Which of the crystals of three elements has the wanted longitudinal speed of sound

Target longitudinal speed of sound: 8.81 km/s, within 0.10 km/s. Candidates: 12 crystals of three elements. Calculated one by one, MACE-MPA-0+D3(BJ), MACE 0.3.16.

Mean atomic mass for all candidates, known beforehand:

```
candidate  structure  mean atomic mass (u)
Al4GeO8         C2/m                    24
CdBi2O6       Pmn2_1                    70
LuAl3O6           Cm                    35
ZnHgS2           R3m                    83
Zr3HfO8         R-3m                    48
Ga6AsP5           Cm                    54
Al5AgSe8       F-43m                    62
ZnWO4          F-43m                    52
TeSe3O12         P-1                    35
GaIn4As5        Imm2                    90
Mg2SnTe3        Immm                    92
AlIn7N8           Cm                    59
```

Earlier results on crystals of three elements: as the mean atomic mass rises, the longitudinal speed of sound mostly falls. A higher mean atomic mass usually means a lower longitudinal speed of sound. This guides which candidate to try.

Run 1 is Al5AgSe8. Its longitudinal speed of sound comes out at 4.65 km/s. Too low a result points to a lower mean atomic mass, and Al4GeO8, at 24 u, is calculated next, yielding 8.75 km/s. That matches the target of 8.81 km/s. This is the crystal we looked for.